# Matching the lattice parameter a of GaSb (zinc blende) to a target value through the pressure

The aim is a lattice parameter a of 5.9975 Å for GaSb (zinc blende), within 0.0070 Å. The pressure required is searched for with PET-OMAD-S in UPET 0.3.1. No settings other than 0, 1, 2, 3 and 4 GPa were considered in the runs.

At 0 GPa, the first run yields 6.1100 Å. The result is too high, and pressure usually shortens the lattice parameters. The next setting is therefore 2 GPa, for which 6.0330 Å is obtained. Linear estimation from the last two results gives about 2.9 GPa. At 3 GPa, the nearest setting available, 5.9995 Å is obtained. The target of 5.9975 Å is met within the tolerance, and the search is stopped.